## The volume per atom of HfNbPb2O6 (P4/mmm) as a function of biaxial strain in the (110) plane: locating a target value

The aim here is to find the biaxial strain in the (110) plane at which the volume per atom of HfNbPb2O6 (P4/mmm) comes to 14.30 Å³, within 0.02 Å³. Each step is a MACE-MPA-0 calculation run in MACE. Calculations are available only at -1.2, 0, +1.2 and +2.4 %, so the answer has to be one of these settings.

The search opens with a run at 0 %, which gives 14.14 Å³. With the value too low, the relevant fact is that stretching a crystal usually gives it more volume. Accordingly the next run uses +1.2 %, giving 14.30 Å³. The result is therefore acceptable and no further runs are needed.